Finding the biaxial strain in the (0001) plane that gives TaCd2BiO6 (R-3) a target mean nearest-neighbour distance

The aim is to find the biaxial strain in the (0001) plane that brings the mean nearest-neighbour distance of TaCd2BiO6 (R-3) to 2.0906 Å, with a tolerance of 0.0020 Å. Runs were done with PBE in VASP 6.6.1. Apart from -3, -2, -1 and 0 %, no settings are accessible to the runs.

A first calculation was made at 0 %, giving 2.0947 Å. The value so far is too high. Since stretching a crystal usually moves its atoms apart, the next run uses -2 %, which gives 2.0780 Å. The target lies between the results at -2 % and 0 %, so -1 % is tried next. It gives 2.0860 Å. Neither -1 % nor 0 % gives a result within tolerance, although the target of 2.0906 Å lies between them and no setting exists in between. The nearer of the two is 0 %, at 2.0947 Å. Interpolating linearly, the target would be reached at about -0.5 %.